One candidate at a time, calculations with PBE+D3(BJ) in Quantum ESPRESSO determine the band gap until one of 13 crystals of four elements gives 1.03 eV within 0.10 eV. The geometries rest on a prior relaxation with PBEsol, a different method from the one used for the values.

Each candidate comes with a known mean atomic mass, given below.

\begin{tabular}{lrr}
\hline
candidate & structure & mean atomic mass (u) \\
\hline
Cs2InAuBr6 & P4/mmm & 105.7 \\
MgZnAl4O8 & F-43m & 23.3 \\
Al2InAsP2 & I-4m2 & 50.9 \\
Zn3CdTe3Se & Pmm2 & 96.3 \\
Ga2InAsN2 & P3m1 & 59.5 \\
Cs2GePbI6 & Fm-3m & 130.7 \\
RbNaH2O2 & Pm & 23.7 \\
CdHg3Te3Se & Pmm2 & 147.0 \\
InBAsP & Pmn2\_1 & 57.9 \\
ZnCdHgTe3 & P3m1 & 126.9 \\
Mg3ZnSi4As8 & P1 & 53.1 \\
Mg2Cd4Se3S3 & P3m1 & 69.3 \\
In4AsPN2 & P-42m & 74.1 \\
\hline
\end{tabular}

For crystals of four elements, earlier results link a higher mean atomic mass to a smaller band gap in most cases. The choice of the next candidate follows this trend.

Cs2GePbI6 comes first and gives 0.80 eV.

That is too low, so the next candidate has a lower mean atomic mass: ZnCdHgTe3, with a mean atomic mass of 126.9 u. It gives 0.16 eV.

Contrary to the rule of thumb, the value for ZnCdHgTe3 lies further from the target, so other factors besides the mean atomic mass play a part. Since the value lies below the target, the search picks Zn3CdTe3Se, whose mean atomic mass of 96.3 u is lower. It gives 1.02 eV.

The search ends here, after three runs, with this crystal as the answer.